A search over the strain along [0001] under uniaxial stress for the volume per atom of Zn2GeSnO6 (R3)

The aim of this search is to find the strain along [0001] under uniaxial stress at which the volume per atom of Zn2GeSnO6 (R3) reaches 10.52 Å³, within 0.01 Å³. The question is answered with rigid-ion Morse calculations in LAMMPS 22 Jul 2025. Only the settings -1, 0, +1 and +2 % are available for the runs.

The search begins at +2 %, where the result is 10.59 Å³. So far the value is too high. Since stretching a crystal usually gives it more volume, the next setting should lie on the side that corrects this, and +1 % was chosen. It gave 10.52 Å³. The result of 10.52 Å³ at +1 % is within the tolerance, and +1 % is taken as the answer. In all, two runs were needed.